We sought the strain along [100] under uniaxial stress at which the basal-plane lattice thermal conductivity at 300 K of Al2BP3 (I-4m2) reached 48.6 W/(m K) to within 0.2 W/(m K), using PET-OMat-S calculations in UPET. Only the settings -1, -0.5, 0, +0.5 and +1 % were accessible to the calculations.

The search began at +1 %, with a result of 47.6 W/(m K). Because the first run, at an extreme setting, already gave a value that was too low, the search could only move in one direction. +0.5 % came next and gave 48.6 W/(m K). The value was within the tolerance, which ended the search.